## Finding the pressure that gives AlCuPt (Imma) the volume per atom we want

For AlCuPt (Imma), we look for the pressure that brings the volume per atom to 13.07 Å³, within 0.03 Å³. Each run uses r2SCAN in VASP 6.6.1. We can only run calculations at 0, 2.5, 5 and 10 GPa, so those are the settings we have to work with.

The first run, at 10 GPa, gives 12.75 Å³.

Right now we are too low. Here the physics helps: pressure lowers the volume per atom. That points us to 5 GPa, which gives 13.05 Å³. That falls inside the tolerance around the target, and we are done after two runs.